**Uniaxial stress of LiInO2 (R-3m) as a function of strain along [0001] under uniaxial stress**

Calculations with PET-OMAD-S in UPET are carried out at several settings of strain along [0001] under uniaxial stress in order to determine where the uniaxial stress of LiInO2 (R-3m) reaches 0.936 GPa, within 0.200 GPa. Runs can be carried out at -1.5, -0.75, +0.75 and +1.5 % only.

A first calculation is carried out at -0.75 %. It gives -0.944 GPa. At this stage the result is too low. It is known that more stretching needs more tensile stress. The search therefore moves to +0.75 %, where the calculated value is 0.946 GPa. The deviation from 0.936 GPa is within the tolerance. The search is therefore complete after two runs. By interpolation between the runs, exactly 0.936 GPa corresponds to a setting of approximately +0.742 %.